Sought is the biaxial strain in the (111) plane at which LiH (rock salt) has a mean nearest-neighbour distance of 1.962 Å, within 0.002 Å. Calculations with PBEsol in VASP are used. Runs are restricted to -3, -2, -1 and 0 %, and no other settings can be used.

At -1 %, a value of 1.974 Å is obtained. It is known that stretching a crystal usually moves its atoms apart. With the current value too high, -2 % was therefore chosen next, and 1.961 Å was obtained. With this, 1.962 Å is matched within the tolerance after two runs, and the search is closed.